Tuning the mean nearest-neighbour distance of NbWTeSe3 (P3m1) through the biaxial strain in the (0001) plane

Calculations with VASP, using PBE+D3(BJ), are employed to determine the biaxial strain in the (0001) plane at which the mean nearest-neighbour distance of NbWTeSe3 (P3m1) equals 2.6043 Å to within 0.0010 Å. Calculations are, however, available only at 0, +0.75, +1.5 and +2.25 %, so the answer must be drawn from these settings alone.

The calculation at +0.75 % returns 2.6020 Å. It is known that stretching a crystal usually moves its atoms apart. As the result obtained so far is too low, the search moves accordingly to +1.5 %, where the value is 2.6068 Å. Although the target of 2.6043 Å is bracketed by the results for +0.75 % and +1.5 %, two neighbouring settings, it is not matched within the tolerance by either. The best available is +0.75 %, at 2.6020 Å. A linear estimate places the target at about +1.11 %.